Which of 12 crystals that contain gallium has a band gap of 3.178 eV, within 0.100 eV? We calculate the band gap with LDA in SIESTA, one candidate at a time.

For each candidate, the mean nearest-neighbour distance is already known from previous calculations. The table collects these values.

```
candidate,mean nearest-neighbour distance (Å)
GaCu2BiO4 (P-3m1),1.9024
GaAu3 (Cu3Au type),2.8583
GaAlN2 (Cm),1.8945
GaInSeS (P-6m2),2.4730
Ga3P2N (Cmc2_1),2.0859
Ga3As2P (Cm),2.3892
ZnAl2Ga2CdO8 (Imm2),1.9359
Al2GaBSb2As2 (Cm),2.3261
GaNi (CsCl type),2.4670
Al3Ga2AsN4 (Imm2),1.9678
YGa2InO6 (R3),1.9811
Ga4SbP3 (Amm2),2.3803
```

The choice of the next candidate follows a trend seen in earlier results for crystals that contain gallium: a larger mean nearest-neighbour distance mostly comes with a smaller band gap. We take Ga4SbP3 first and obtain a band gap of 0.153 eV. Too low a value calls for a smaller mean nearest-neighbour distance. With 1.8945 Å, GaAlN2 fits, and its calculation yields 3.240 eV. With this crystal the search reaches its goal. It takes two runs in all.